At which biaxial strain in the (001) plane does the volume per atom of TiSiO4 (F-43m) reach 20.4 Å³, within 0.1 Å³? This is answered by calculations with PBEsol in VASP. Within this protocol, a run can be made at each of -1.5, 0, +1.5 and +3 %, and at no setting outside this list.

Run 1 is made at 0 %. It gives 20.6 Å³. The value so far is too high. Since stretching a crystal usually gives it more volume, the next run moves to -1.5 %, which gives 20.4 Å³. This value satisfies the tolerance, so the protocol stops at this point.